I went looking among 16 crystals that contain titanium for one with a basal-plane Drude plasma energy of 4.395 eV (tolerance 0.200 eV), running VASP with PBEsol on one candidate after another.

I already had the Fermi velocity of every candidate from previous calculations, listed below.

| candidate | structure | mean Fermi velocity (×10⁵ m/s) |
|---|---|---|
| HfTiAsC | P4/mmm | 5.44 |
| TiW3 | P4/mmm | 6.05 |
| TiAgIr2 | P4/mmm | 3.10 |
| TiWC | P3m1 | 2.20 |
| TiMoN | P3m1 | 4.99 |
| TiNbC | R3m | 3.33 |
| TiWC | R3m | 2.68 |
| TiTa3 | R-3m | 4.00 |
| TiAlCuPt | P4mm | 3.43 |
| TiNbSi2 | R-3m | 3.58 |
| TiGaAgRu | I-4m2 | 3.71 |
| TiNbC | P3m1 | 2.63 |
| Ti2NiMo | P4/mmm | 2.94 |
| TiH2 | I4/mmm | 2.50 |
| TiNbAsC | R3m | 2.98 |
| TiCrC | R3m | 2.38 |

The choice was guided by earlier results on crystals that contain titanium: those with a higher Fermi velocity mostly also have a higher basal-plane Drude plasma energy. For Ti2NiMo, my first calculation, I got 4.777 eV. The result exceeded the target, and a candidate with a lower Fermi velocity was chosen, TiNbC (P3m1) at 2.63 ×10⁵ m/s. This gave 4.298 eV. So this one fits, and I did not need to look further.